I looked for a crystal among 8 crystals that contain magnesium with a minimum direct gap of 2.73 eV within 0.20 eV, calculating one candidate at a time with r2SCAN+D4 in the unnamed plane-wave code. The geometries come from a prior relaxation with PBE.

Below is the mean atomic mass of each candidate, which is already known.

\begin{tabular}{lrr}
\hline
candidate & structure & mean atomic mass (u) \\
\hline
SrMgH4 & Cmc2\_1 & 19 \\
Mg3ZnO4 & R-3m & 25 \\
Mg2ZnCdSe4 & Cm & 68 \\
Mg2ZnCdS4 & Cm & 44 \\
SrMgF4 & Cmc2\_1 & 31 \\
Mg2ZnCdTe4 & Cm & 92 \\
SrMgCl4 & Cmc2\_1 & 42 \\
MgHgTeSe & R3m & 108 \\
\hline
\end{tabular}

Among crystals that contain magnesium, a higher mean atomic mass has mostly gone with a smaller minimum direct gap in earlier results. That guided the choice here.

I started with SrMgF4. Its minimum direct gap comes out as 7.53 eV.

Since the value is too high, the next choice is Mg2ZnCdTe4, whose mean atomic mass is higher at 92 u. The result is 1.85 eV.

The result is below the target, so I took Mg2ZnCdSe4, with a lower mean atomic mass of 68 u. It gives 2.07 eV.

That is too low, so the next candidate has a lower mean atomic mass: Mg2ZnCdS4, at 44 u. It gives 2.78 eV.

That meets the target of 2.73 eV, and the search stops after four runs.